Among 13 crystals of space group Fm-3m, I searched for one with a volume per atom of 30.703 Å³, within 0.700 Å³. The calculations used MACE-MPA-0 in MACE, one candidate per run.

The candidates and their known mean atomic mass:

| candidate | mean atomic mass (u) |
|---|---|
| ZrV3 | 61 |
| Li3Sb | 36 |
| Nb6AlSnC2 | 73 |
| Sr2AgIO6 | 51 |
| AlNi3 | 51 |
| K2CuPbCl6 | 56 |
| Ba2TiPbO6 | 63 |
| Sr2FeRuO6 | 43 |
| NbAu3 | 171 |
| Rb2PtCl6 | 64 |
| InSn3 | 118 |
| Cd2MoSiO6 | 44 |
| LuScAl2O6 | 37 |

I went by a trend seen in earlier results for crystals of space group Fm-3m. Those with a higher mean atomic mass mostly have a larger volume per atom. I started with K2CuPbCl6, which gives 28.762 Å³. That is too low. So the next candidate has a higher mean atomic mass: Rb2PtCl6, at 64 u. It gives 30.915 Å³. Rb2PtCl6 meets the target with 30.915 Å³. That took two runs.